At which pressure does the mean nearest-neighbour distance of AlGaIn2S6 (P-6m2) reach 2.4011 Å, within 0.0010 Å? PBEsol calculations in VASP answer this. The accessible settings are limited to 0, 1, 2 and 3 GPa.

The search starts at 0 GPa, which gives 2.4292 Å. So far the result is too high. Because pressure usually brings the atoms closer together, the search moves to 1 GPa. The result there is 2.4191 Å.

By a linear estimate the target lies at about 2.8 GPa. The run at 3 GPa, the nearest setting, gives 2.4005 Å. This matches the target within the tolerance. The search ends here, after three runs.